This memo describes a search among 12 crystals that contain niobium for one with a mean nearest-neighbour distance of 2.00 Å, within 0.03 Å. Candidates are calculated one by one with revTPSS in VASP.

Each candidate is listed below together with its known mean atomic mass.

| candidate | structure | mean atomic mass (u) |
|---|---|---|
| TaNb7P8 | Fmm2 | 67.44 |
| Nb3Al3Ru2 | Pmm2 | 70.23 |
| NbN | wurtzite | 53.46 |
| NbAl2Ni | I-4m2 | 51.39 |
| NbMoN2 | Pmm2 | 54.22 |
| LaNbO4 | P-4m2 | 49.30 |
| Li2NbBiO6 | Fm-3m | 41.18 |
| NbAu2 | P6/mmm | 162.28 |
| Li2TaNbO6 | R-3 | 38.37 |
| NbN | WC type | 53.46 |
| NbWC2 | Pmm2 | 75.19 |
| TaNbC2 | P-3m1 | 74.47 |

For crystals that contain niobium, earlier results indicate that the mean nearest-neighbour distance is mostly larger where the mean atomic mass is higher. This trend is used to select the next candidate.

The search begins with Nb3Al3Ru2. Its mean nearest-neighbour distance is calculated as 2.66 Å.

With the result too high, a candidate with a lower mean atomic mass is selected, namely Li2TaNbO6 at 38.37 u. It yields 1.99 Å.

This crystal meets the target of 2.00 Å within the tolerance and is the one sought.